Sought is the thickness of a film with (10-10) faces at which SrNiO3 (P6_3mc) has a mean nearest-neighbour distance of 1.989 Å, within 0.001 Å. Calculations with HSE06 in the unnamed plane-wave code are used. The settings available for runs are limited to 4.6, 9.3, 13.9 and 18.5 Å.

The calculation at 9.3 Å yields 1.984 Å. Since the result is too low and one run does not show the direction, 13.9 Å is tried next. The result is 1.989 Å. The target of 1.989 Å is thus met within the tolerance, and the search is concluded after two runs.